Among 12 crystals that contain aluminium, the aim is to find one whose band gap is 3.77 eV, within 0.10 eV. Each candidate is calculated in turn with HSE06@PBE using GPAW 26.7.0. Structural relaxation was done beforehand with PBEsol, a different method from that of the calculations themselves.

The mean atomic mass of each candidate is already known and is listed below:

```
candidate    structure  mean atomic mass (u)
Al3GaS6             Cm                    34
Al2GaIn5P8        Fmm2                    59
GaAlP2          Pmn2_1                    40
Al2Ga3InN6          Cm                    38
Al2Ga3InN6        P31m                    38
Al3AsP2         C222_1                    36
YAl2GaN4         P-42m                    34
Al8SbAs7          Pmm2                    54
Al5In2Sb6As         Cm                    84
NbAlO4           P-4m2                    31
Al2Ga2Sb3P        Amm2                    74
AlGa4BN6            Cm                    33
```

Earlier results for crystals that contain aluminium show that those with a higher mean atomic mass mostly have a smaller band gap. This guides the choice of the next candidate.

1. The first candidate is Al3AsP2, with a band gap of 2.18 eV.
2. The result is below the target. The next candidate, NbAlO4, has a lower mean atomic mass of 31 u and gives 4.32 eV.
3. A straight line through the last two results puts the target at a mean atomic mass of about 32 u. Among the crystals left, AlGa4BN6 comes nearest, at 33 u, and gives 3.83 eV.

With this result the target is met, and the search among the crystals is complete.